### Finding the pressure at which AsI3 (R-3) reaches a chosen volume per atom

For AsI3 (R-3), the question is what pressure gives a volume per atom of 34.105 Å³, within 0.100 Å³. Runs at different settings were calculated in VASP with rev-vdW-DF2. Calculations can only be carried out at the following settings: 0, 0.5, 1 and 1.5 GPa.

The value at 1 GPa, the first setting tried, is 34.807 Å³.

At this stage the value is too high. Since pressure lowers the volume per atom, the search moved to 1.5 GPa, and the calculation there gave 34.081 Å³.

This is within the tolerance of the target, so the search ends here.

Interpolation between the runs gives about 1.483 GPa as the setting for exactly 34.105 Å³.